# Screening crystals that contain indium by band gap

Target: a band gap of 0.786 eV, within 0.050 eV. Candidates: 11 crystals that contain indium. Each is calculated in turn with PBEsol, using the unnamed code. From earlier calculations, the candidates have the following formation energies:

```
candidate,formation energy (eV/atom)
YSc4InN6 (Cm),-1.61
Ga5InN6 (P3m1),-0.45
Y2ScInN4 (C2/m),-1.36
InSn (C222),0.02
AlIn4Sb2P3 (R3m),-0.14
KIn2Cl3 (Immm),-1.17
GaIn3N4 (Amm2),-0.09
Y4InN5 (R-3m),-1.45
Al4GaInAs2P4 (C2),-0.44
GaIn2Sb3 (Imm2),-0.08
Y2ScInN4 (R3m),-1.36
```

Since earlier results for crystals that contain indium mostly pair a higher formation energy with a smaller band gap, the search is guided by the formation energy. For KIn2Cl3, the first candidate, the band gap is 2.000 eV. The value exceeds the target, so the choice moves to a higher formation energy. InSn (0.02 eV/atom) gives 0.000 eV. The last two results give a linear estimate of about -0.45 eV/atom for the formation energy. Among the rest, Ga5InN6 (-0.45 eV/atom) is nearest. It gives 0.792 eV. With this result the target 0.786 eV is met, and this crystal is the answer.